**Adjustment of pressure for a prescribed band gap of MgCl2 (R-3m)**

Calculations with PBE+D3(BJ) in VASP 6.6.1 were used to determine the pressure at which the band gap of MgCl2 (R-3m) reaches 5.77 eV, within 0.01 eV. No settings other than 0, 1, 2 and 4 GPa were considered in the calculations.

The value obtained in the first run, at 0 GPa, is 5.58 eV. A value that was too low was obtained in the first run, which used one of the two extreme settings. The remaining candidates all lay on one side, and 2 GPa was taken next. The result was 5.65 eV. Continuing in the same direction, a run at 4 GPa is made, as the last step fell short. It yields 5.77 eV. The deviation from the target is within the tolerance. The search was therefore closed.